How to pick, from crystals of space group Cm that contain selenium, a crystal with a given minimum direct gap

Suppose we need a crystal with a minimum direct gap of 0.23 eV, within 0.04 eV, and we have 13 crystals of space group Cm that contain selenium to choose from. The minimum direct gap is calculated with PBE+D3(BJ) in VASP 6.6.1, one candidate at a time.

Before we start, it helps to look at what earlier calculations tell us. The following table gives the mean nearest-neighbour distance for each candidate.

| candidate | mean nearest-neighbour distance (Å) |
|---|---|
| AlGaIn2Se6 | 2.501 |
| Hf2Sn2Se5S3 | 2.616 |
| Sc4Bi2Te8Se | 2.863 |
| Ga4Te2SeS | 2.472 |
| Bi4TeSe4O | 2.739 |
| As2Se2S | 2.460 |
| GaIn3Te2Se2 | 2.656 |
| WMo2Se2S4 | 2.426 |
| Al2TeSe | 2.523 |
| PtSn2SeS5 | 2.476 |
| Ga2In2TeSe3 | 2.558 |
| Ga2In4Se5S | 2.527 |
| Pt2SnSe3S3 | 2.452 |

We can let earlier results guide the search. Among crystals of space group Cm that contain selenium, those with a larger mean nearest-neighbour distance have mostly shown a smaller minimum direct gap.

We begin with As2Se2S, whose minimum direct gap comes out as 0.84 eV. This is too high, so we next try a crystal with a larger mean nearest-neighbour distance: GaIn3Te2Se2, whose mean nearest-neighbour distance is 2.656 Å. It gives 0.21 eV. With this result we have found the crystal we were after, and no further calculations are needed. In total, the search for 0.23 eV took two runs.